At what biaxial strain in the (11-20) plane does the band gap of GaIn3O6 (R3) come to 1.247 eV, within a tolerance of 0.020 eV? This is settled by calculations at the PBEsol level in VASP 6.6.1. Calculations are, however, available only at -2.4, -1.2, 0, +1.2 and +2.4 %, so the answer must be drawn from these settings alone.

A first calculation at 0 % produces 1.337 eV.

The value exceeds the target. Since one run alone does not reveal the direction of change, a further calculation is performed at +2.4 %, yielding 1.127 eV.

Drawing a straight line through the two most recent results, one expects the target at roughly +1.0 %. At +1.2 %, the nearest available setting, the value is 1.238 eV.

The target of 1.247 eV is thereby met to within the tolerance, and the search stops here.